Selection of crystals of space group Cm that contain nitrogen by effective hole mass

Which of 12 crystals of space group Cm that contain nitrogen has an effective hole mass of 0.43 mₑ, within 0.04 mₑ? The effective hole mass is calculated for one candidate at a time with PBE in GPAW. For each candidate, the band gap from earlier calculations is as follows.

<table>
<tr><th>candidate</th><th>band gap (eV)</th></tr>
<tr><td>Sc2AlIn3N6</td><td>1.14</td></tr>
<tr><td>HfGeSn2N4</td><td>1.32</td></tr>
<tr><td>Sc2AlInN4</td><td>1.34</td></tr>
<tr><td>ZrTi5N4O6</td><td>1.68</td></tr>
<tr><td>HfSi3Ge2N8</td><td>1.44</td></tr>
<tr><td>YAl3PN3</td><td>1.23</td></tr>
<tr><td>TiSiN2O</td><td>2.06</td></tr>
<tr><td>YScAl8In2N12</td><td>2.46</td></tr>
<tr><td>YAl3P3N</td><td>1.24</td></tr>
<tr><td>YAl2In3N6</td><td>0.89</td></tr>
<tr><td>TaNb3N4O4</td><td>1.73</td></tr>
<tr><td>Al2GaPN2</td><td>0.32</td></tr>
</table>

Among crystals of space group Cm that contain nitrogen, a larger band gap has mostly gone with a larger effective hole mass in earlier results. The choice of candidates follows this rule. Calculation begins with Sc2AlInN4, whose effective hole mass is 0.51 mₑ. The value is too high. YAl3P3N is calculated next, because its band gap of 1.24 eV is smaller. The result is 0.49 mₑ. To lower the result, Sc2AlIn3N6, with a smaller band gap of 1.14 eV, is calculated next: 0.48 mₑ. Too high, so the search turns to a smaller band gap, choosing YAl2In3N6 (0.89 eV), which gives 1.16 mₑ. With YAl2In3N6 the result moved away from the target, so band gap is an imperfect guide. To lower the result, Al2GaPN2, with a smaller band gap of 0.32 eV, is calculated next: 0.39 mₑ. This crystal meets the criterion, and the search concludes after five runs.